### Share of Cu replaced by Al required for a target mean nearest-neighbour distance in Cu (fcc)

Task: find the share of Cu replaced by Al at which the mean nearest-neighbour distance of Cu (fcc) reaches 2.77 Å, within 0.01 Å. Calculations with PET-OMat-S in UPET 0.3.1 answer this. Only the following settings are available for runs: 0, 25, 50 and 75 %.

At 0 %, the result is 2.55 Å. The opening run at the end of the available range fell short of the target. With one side excluded, 25 % is tried next. It gives 2.60 Å. The last step went the right way but not far enough. The next run, at 50 %, gives 2.62 Å. The step moved toward the target but fell short, so 75 % is next: 2.77 Å. The target is met within the tolerance, which ends the search.